At which strain along [001] under uniaxial stress does the volume per atom of SiGe (zinc blende) reach 20.65 Å³, give or take 0.02 Å³? Calculations with LDA in Quantum ESPRESSO can answer that. Runs are possible at -3.6, -2.4, -1.2 and 0 %, and at no other settings.

We start at 0 % and get 20.76 Å³.

Physics gives a clear hint here, since stretching a crystal usually gives it more volume. As the value so far is too high, the next step is -1.2 %, which yields 20.65 Å³.

That is close enough, and the search ends.